The task: find, among 12 crystals that contain tin, a crystal whose Young's modulus equals 227.3 GPa to within 8.0 GPa. SevenNet-l3i5 calculations in SevenNet 0.13.0 handle one candidate at a time. The table below lists the volume per atom for each candidate, taken from earlier calculations.

```
candidate      structure  volume per atom (Å³)
BaRu2SnO6         P4/mmm                  12.9
In3Ag2AuSn2           Pm                  24.7
Zn4CdSnO6             Cm                  14.1
SnPbTe2           P4/mmm                  34.2
Ti2GeSnO6          Fm-3m                  12.0
CdSnAs2             R-3m                  23.5
HfTiSn2O8           C2/m                  12.2
Hf2Si4SnPbO16       Imm2                  10.4
GeSn2N4            I-42d                  13.0
CuAu2Sn3            R-3c                  22.4
ZnSn2PbO4           I4mm                  18.6
SiSn2Pb              R3m                  34.3
```

Earlier results for crystals that contain tin show that those with a larger volume per atom mostly have a lower Young's modulus. We use this to guide the choice.

A first calculation for CdSnAs2 yields 54.2 GPa. We need a smaller volume per atom and take Ti2GeSnO6, with 12.0 Å³. It returns 228.1 GPa. This meets the target 227.3 GPa, so this crystal is the one we look for. The search ends after two runs.